# Which of the films with (11-20) faces has the ionisation energy we are after?

The task is to find, among 12 films with (11-20) faces, a crystal whose ionisation energy is 5.212 eV within 0.060 eV. We use PBE+D3 in GPAW and calculate one candidate after the other. Before these calculations, all structures were relaxed with PBEsol. For each candidate, the band gap is known from earlier calculations, as shown in the table.

```
candidate         crystal structure    film  band gap (eV)
GaInSbAs(11-20)                P3m1   4.3 Å            1.4
Hg2AsI(11-20)                   R3m   6.8 Å            1.7
GaBSb2(11-20)                  P3m1   7.9 Å            0.4
SrAl2Si2(11-20)               P-3m1   8.4 Å            0.4
Mg2AsCl(11-20)                  R3m  10.9 Å            0.7
AlP(11-20)                 wurtzite   5.8 Å            1.3
Ca2SbCl(11-20)                 P3m1   9.2 Å            1.3
AlGa2P3(11-20)                 P3m1   7.7 Å            1.3
AlGaInP3(11-20)                P3m1   5.9 Å            0.6
ZnS(11-20)                 wurtzite   3.8 Å            3.4
In2SbP(11-20)                   R3m   8.8 Å            0.9
Mg2ZnCdO4(11-20)               P3m1   5.0 Å            1.8
```

Among films with (11-20) faces, earlier results show the ionisation energy mostly rising with the band gap: a larger band gap usually means a higher ionisation energy. This guides the search.

Starting with Mg2AsCl(11-20), we get an ionisation energy of 4.544 eV.

The result is below the target. We therefore pick a crystal with a larger band gap, GaInSbAs(11-20) (1.4 eV), and get 5.184 eV.

This is within the tolerance, so this crystal is the one we were looking for.